At what biaxial strain in the (001) plane does the mean nearest-neighbour distance of Sr2HfTiO6 (I4/m) reach 2.0895 Å, within 0.0010 Å? Calculations with PBEsol in VASP answer this. We may pick from -1.5, -1, -0.5 and 0 %. No other setting can be run.

At 0 %, the first run gives 2.0976 Å. We know that stretching a crystal usually moves its atoms apart. The current value is too high. This points to -1 % as the next setting. The result is 2.0874 Å. Between -1 % and 0 % the target is crossed. So the next run is at -0.5 %. It gives 2.0923 Å. No setting meets the tolerance. The target of 2.0895 Å lies between the results for -1 % and -0.5 %, which are neighbours. Neither is close enough. The closest is -1 %, with 2.0874 Å. A straight line between the two results reaches the target at about -0.79 %.

Below, the same runs are shown as a table, from first to last.

```
strain (%)  mean nearest-neighbour distance (Å)
0                                        2.0976
-1                                       2.0874
-0.5                                     2.0923
```